To find a crystal with a band gap of 1.195 eV, within 0.200 eV, among 9 crystals of three elements, we calculate the band gap of the candidates one by one, with revTPSS in VASP. The crystal structures were relaxed beforehand with PBE.

The mean atomic mass is already known for each candidate, as listed below.

| candidate | structure | mean atomic mass (u) |
|---|---|---|
| Cd2SeS | R3m | 84.0 |
| TiAlIr | P3m1 | 89.0 |
| In8AuPd | C222 | 122.2 |
| NiPdSi | P3m1 | 64.4 |
| HfGe5N8 | I-4 | 46.7 |
| HgCdSe2 | Pmn2_1 | 117.7 |
| HfMoO5 | I4mm | 50.6 |
| Si5GeN8 | Pm | 23.2 |
| KGaF4 | I-4m2 | 30.8 |

Earlier results for crystals of three elements show that those with a higher mean atomic mass mostly have a smaller band gap, and this guides the choice. The search begins with Si5GeN8, whose band gap turns out to be 4.035 eV. We are above the target, so we move to a higher mean atomic mass and take NiPdSi (64.4 u). The result is 0.000 eV. The straight line through the two most recent results meets the target at a mean atomic mass near 52.2 u. So HfMoO5 is next, at 50.6 u, and it gives 1.043 eV. With this crystal the target of 1.195 eV is met, and the search ends after three runs.